## GaN (wurtzite): solving for the biaxial strain in the (11-20) plane that yields a given maximum zone-centre phonon frequency without LO shift

This search looks for the biaxial strain in the (11-20) plane that brings the maximum zone-centre phonon frequency without LO shift of GaN (wurtzite) to 652.5 cm⁻¹ within 2.0 cm⁻¹, using VASP 6.6.1 with PBEsol. You can choose from -1.6, -0.8, 0, +0.8 and +1.6 %. Other settings cannot be run.

The first run, at -0.8 %, gives 688.8 cm⁻¹. Too high so far. A second run at 0 % will show which direction to take, and it gives 677.1 cm⁻¹.

A linear estimate from the last two runs suggests +1.68 %. The nearest setting on offer is +1.6 %, and it gives 652.7 cm⁻¹. This is within the tolerance of the target, so the search stops here.